The aim is to find the biaxial strain in the (0001) plane at which the strain normal to the plane of HfSnSe3S (P3m1) reaches 0.55 %, to within 0.10 %. Calculations with PBE+D3(BJ) in VASP are used for this. Runs can be performed only at -2, -1, +1 and +2 %.

The first run, at -2 %, gives 1.15 %. Because a crystal that is stretched in a plane usually gets thinner across it, a value that is too high points towards +1 %. That setting yields -0.62 %. The straight line through the two most recent runs meets the target at about -1.0 %. At -1 %, the nearest setting, the result is 0.58 %. This is within the tolerance, so the search ends.

For reference, the runs are tabulated here in the sequence in which they were made.

| strain (%) | normal strain (%) |
|---|---|
| -2 | 1.15 |
| 1 | -0.62 |
| -1 | 0.58 |